Among 13 crystals of space group I4/mmm that contain platinum, we look for a mean nearest-neighbour distance of 2.592 Å with a tolerance of 0.010 Å. The mean nearest-neighbour distance of each candidate is calculated with r2SCAN in VASP, one at a time.

Below, the candidates are listed together with their mean atomic mass, which is known beforehand.

| candidate | mean atomic mass (u) |
|---|---|
| Ta3Pt4 | 189.02 |
| Al2Ni5Pt | 67.81 |
| LuPt2Si2 | 124.26 |
| Nb3Pt4 | 151.29 |
| Ni2PtSi6 | 53.44 |
| Ba2PtF6 | 64.86 |
| Co2Pt3Si10 | 65.60 |
| V3Pt4 | 133.31 |
| Cu2AgPt | 107.51 |
| AlCuPt2 | 120.17 |
| TaAl5Pt2 | 88.25 |
| CaPt2P2 | 98.44 |
| Cu2Pt2Te3S | 116.51 |

To decide which candidate to try, we use what is known about crystals of space group I4/mmm that contain platinum. Earlier results show that those with a higher mean atomic mass mostly have a larger mean nearest-neighbour distance.

The first calculation is for Co2Pt3Si10 and gives 2.373 Å. The value is short of the target, so a crystal with a higher mean atomic mass comes next. For V3Pt4, with 133.31 u, the result is 2.600 Å. This result is within the tolerance, so this is the crystal being sought.